Among 12 crystals that contain oxygen, we look for an onset of strong absorption of 3.8 eV, allowing 0.1 eV. Candidates are calculated one after another with TASK in VASP. We used structures previously relaxed at the r2SCAN level.

From earlier calculations, the candidates have the following values of minimum direct gap.

| candidate | minimum direct gap (eV) |
|---|---|
| Ta2ZnO6 (P4_2/mnm) | 4.0 |
| TiO2 (Pbca) | 3.2 |
| Ba2ZrHfO6 (P4/mmm) | 4.7 |
| LaSeO (Cmce) | 2.1 |
| LaSO (Cmce) | 2.9 |
| PbTiO3 (cubic perovskite) | 2.4 |
| W3MoO12 (I4mm) | 1.0 |
| LaAlO3 (R-3c) | 5.3 |
| ZrSnPb2O6 (P4/mmm) | 3.9 |
| La2AlInO6 (R-3) | 5.9 |
| Ba2HfTiO6 (P4/mmm) | 2.8 |
| La2ScAlO6 (R-3) | 5.6 |

In earlier results for crystals that contain oxygen, candidates with a larger minimum direct gap were mostly those with a higher onset of strong absorption. This informs which one we try next. We start with PbTiO3, which gives 3.4 eV. The result is below the target. Next is LaSO, with a larger minimum direct gap of 2.9 eV, giving 4.3 eV. By a linear estimate the target lies at a minimum direct gap of about 2.6 eV. Ba2HfTiO6 (2.8 eV) is the nearest candidate left and gives 3.9 eV. This crystal fits the search, and no further candidates need to be checked.